## Picking a crystal by its density of states near the Fermi level from among films that contain tantalum

Among 8 films that contain tantalum, I looked for a density of states near the Fermi level of 0.65 states/eV per atom to within 0.01 states/eV per atom, calculating one candidate at a time with PBE in GPAW.

The table below lists the mean nearest-neighbour distance for every candidate, taken from earlier calculations.

| candidate | crystal structure | film | mean nearest-neighbour distance (Å) |
|---|---|---|---|
| TiTaRe2(110) | Heusler | 4.5 Å | 2.615 |
| TaW(010) | Cmmm | 9.2 Å | 2.746 |
| TaS(11-20) | WC type | 9.8 Å | 2.502 |
| TaNbN(100) | P4/nmm | 4.7 Å | 2.079 |
| TiTa4WC6(010) | C2/m | 9.4 Å | 2.144 |
| TaNb3O8(010) | Cmmm | 7.0 Å | 1.949 |
| TaVP2(100) | Imm2 | 6.5 Å | 2.371 |
| TaNbSi(11-20) | P3m1 | 8.4 Å | 2.508 |

For films that contain tantalum, earlier results show a clear tendency: a larger mean nearest-neighbour distance mostly comes with a higher density of states near the Fermi level. I let this guide the choice.

The first candidate is TiTa4WC6(010), and its density of states near the Fermi level comes out as 0.39 states/eV per atom. That is too low, so next comes a crystal with a larger mean nearest-neighbour distance: TaS(11-20), with 2.502 Å. It gives 0.65 states/eV per atom. That meets the target of 0.65 states/eV per atom, so this crystal is the one.